Which of 9 crystals of three elements has an effective electron mass of 0.095 mₑ, within 0.020 mₑ? To find out, we calculate the effective electron mass with SCAN in GPAW 26.7.0, one candidate at a time.

Earlier calculations already give the minimum direct gap of each candidate, as listed in the following table.

| candidate | structure | minimum direct gap (eV) |
|---|---|---|
| KZnSb | P-6m2 | 0.67 |
| Cs2PtC2 | P-3m1 | 1.38 |
| VFeBi | half-Heusler | 1.27 |
| Si3GeO8 | C2 | 5.45 |
| AlGa4As5 | I-4 | 1.13 |
| GeC3O8 | C2 | 4.93 |
| SiGeO4 | F-43m | 4.89 |
| ZrSO | half-Heusler | 1.95 |
| ZnCd3Te4 | P-43m | 1.12 |

For crystals of three elements, earlier results show that the minimum direct gap and the effective electron mass mostly rise together, so that a larger minimum direct gap goes with a larger effective electron mass. We used this trend to pick the next candidate.

We start with GeC3O8. Its effective electron mass is 0.883 mₑ.

That is too high. The next candidate should have a smaller minimum direct gap, so we choose KZnSb, with 0.67 eV, and obtain 0.052 mₑ.

A linear estimate from the last two results points to a minimum direct gap of roughly 0.89 eV. Among the crystals not yet calculated, ZnCd3Te4 is nearest at 1.12 eV, and we obtain 0.084 mₑ.

So this is the crystal that was sought, and the search ends at this point.